Share of Cu replaced by Ag and the volume per atom of CuI (zinc blende)

The share of Cu replaced by Ag is sought at which the volume per atom of CuI (zinc blende) comes to 29.963 Å³, to within 0.400 Å³. Runs use WC with SIESTA. The answer is limited to the computed settings, which are 0, 25, 50, 75 and 100 %.

The search begins at 25 % with a result of 28.009 Å³. The value is below the target. With one point the direction is unknown, so the next run is at 50 %, giving 29.737 Å³. The setting 50 % meets the target, giving 29.737 Å³.